**The bulk modulus of crystals that contain copper and the choice of a candidate**

Among 13 crystals that contain copper, a crystal is sought whose bulk modulus is 153 GPa, within 4 GPa. Each candidate is calculated in turn with LDA, using Quantum ESPRESSO 7.5.

The table below lists the volume per atom for each candidate, taken from earlier calculations.

| candidate | structure | volume per atom (Å³) |
|---|---|---|
| ScGaCu2O4 | P-3m1 | 11.4 |
| Cu2HgSiSe4 | I-42m | 21.4 |
| ScAlCu2O4 | P-3m1 | 10.9 |
| AlCuGe | half-Heusler | 16.0 |
| ScCuSn | half-Heusler | 18.6 |
| TiAlCu2 | Heusler | 12.8 |
| SrLaCu4Si4 | Cmmm | 16.2 |
| ScAlCu2 | Heusler | 13.8 |
| CuBr | rock salt | 17.4 |
| Al2CuRh | Heusler | 12.8 |
| Cu2O | Pn-3m | 12.1 |
| Cu2HgSiS4 | I-42m | 18.2 |
| HfAlCu2 | Heusler | 14.0 |

Previous calculations on crystals that contain copper show a tendency for the bulk modulus to be lower when the volume per atom is larger, and this informs the selection.

The calculation for CuBr, the first candidate, gives a bulk modulus of 80 GPa. The result falls short of the target, so the search turns to a smaller volume per atom. With ScGaCu2O4, whose volume per atom is 11.4 Å³, the value is 163 GPa. From a straight line through the last two points, a volume per atom of about 12.1 Å³ is expected to meet the target. Cu2O comes closest at 12.1 Å³ and gives 150 GPa. This matches the target of 153 GPa within the tolerance, so the search is complete.